Minimum direct gap across crystals of four elements: search for a target value

We search 12 crystals of four elements for a minimum direct gap of 1.24 eV, within 0.09 eV, running PBEsol in Quantum ESPRESSO on a single candidate at each step.

For each candidate, earlier calculations supply the volume per atom, shown in the table that follows.

```
candidate    structure  volume per atom (Å³)
SrCaTi2O6        Fm-3m                 11.58
RbHfCu3Se4       P-43m                 26.52
MgBeCdS3          P3m1                 20.31
AlGa7As5P3          Pm                 21.71
KLaBrN             R3m                 24.65
CaTi2PbO6       P4/mmm                 11.69
Zn4CdSe3S2       I-4m2                 22.04
Li2TaSbO6          R-3                 10.48
ZnBePbSe3         P3m1                 24.31
GaB2SbN2            Cm                 14.77
MgCd4Te2Se3        R3m                 30.24
ScAl2InN4        P-42m                 12.47
```

Earlier results for crystals of four elements show that those with a larger volume per atom mostly have a smaller minimum direct gap. This guides the choice of the next candidate. The search begins with ZnBePbSe3. Its minimum direct gap comes out at 0.91 eV. This is too low, so the next candidate has a smaller volume per atom: Zn4CdSe3S2, at 22.04 Å³. It gives 1.18 eV. This crystal is the one the search looks for, so the search ends here.